A wanted transverse strain for Sc2Ge2Te5 (P-3m1) by adjusting the strain along [1-100] under uniaxial stress

Sought: the strain along [1-100] under uniaxial stress that brings the transverse strain of Sc2Ge2Te5 (P-3m1) to 0.111 %, within 0.020 %. Each run uses rev-vdW-DF2 in VASP. Runs are restricted to -1, -0.5, +0.5 and +1 %, and the search is confined to these settings.

At +0.5 %, the first calculation gives -0.123 %. It is known that a crystal that is stretched in one direction usually shrinks across it. Because the current value is too low, the next run used -0.5 % and obtained 0.117 %.

This meets the target. The answer is -0.5 %, with 0.117 %, found in two runs. Exactly 0.111 % would fall near -0.475 %, interpolated from the runs.